## Finding a crystal with a wanted mean nearest-neighbour distance among crystals that contain gallium

Among 13 crystals that contain gallium, which has a mean nearest-neighbour distance of 2.408 Å? We accept a deviation of 0.030 Å. The mean nearest-neighbour distance comes from revTPSS calculations in VASP 6.6.1, one candidate at a time.

The candidates and their known mean atomic mass are as follows.

```
candidate          structure  mean atomic mass (u)
AlGaO3      cubic perovskite                    29
Al2GaN3               I4/mmm                    28
Ga2SbP                 P-4m2                    73
GaAlAs2                  R3m                    62
LaGa2                 P6/mmm                    93
AlGaInSb3               P3m1                    96
AlGaPN                 P-6m2                    35
VGa2                  P6_222                    63
LiMg2Ga              Heusler                    31
MgGa5                  P-6m2                    62
YAlGaN3                 Imm2                    38
Ga2AsP                 P-4m2                    61
Ga3In3WO12                R3                    49
```

For crystals that contain gallium, earlier results show that a higher mean atomic mass mostly goes with a larger mean nearest-neighbour distance. This guides the choice.

The first calculation, for AlGaPN, gives a mean nearest-neighbour distance of 2.137 Å. That is too low. So we take a crystal with a higher mean atomic mass: Ga3In3WO12, at 49 u. It gives 1.957 Å. With Ga3In3WO12, the value moved away from the target. So the mean atomic mass does not settle the result by itself. We keep searching. Since the value is too low, the next candidate has a higher mean atomic mass. That is Ga2SbP, with 73 u. Its result is 2.466 Å. Assuming a straight line through the last two results, the target lies at a mean atomic mass of about 70 u. We pick VGa2, whose mean atomic mass of 63 u is closest, and get 2.562 Å. The result for VGa2 went the wrong way. The mean atomic mass does not fully control the result. The search continues. Since the value is too high, the next candidate has a lower mean atomic mass. That is Ga2AsP, with 61 u. Its result is 2.396 Å. This is the crystal we looked for.